The share of Bi replaced by As at which Bi3SbTe3Se3 (single layer) reaches a target formation energy

The aim here is to find the share of Bi replaced by As that gives Bi3SbTe3Se3 (single layer) a formation energy of −0.23 eV/atom within 0.01 eV/atom. All calculations were done with PBEsol in VASP. Only 0, 33.3, 66.7 and 100 % can be used as settings.

At 100 %, the first calculation yields −0.04 eV/atom. First run: an extreme setting, and the value is too high. There is nothing further out in that direction, so the search moves the other way. 66.7 % gives −0.10 eV/atom. The last step went in the right direction but not far enough, so I continued to 33.3 %. It gives −0.15 eV/atom. Since the last step did not go far enough, I moved on to 0 % and obtained −0.22 eV/atom. This falls within the tolerance, which ends the search after four runs.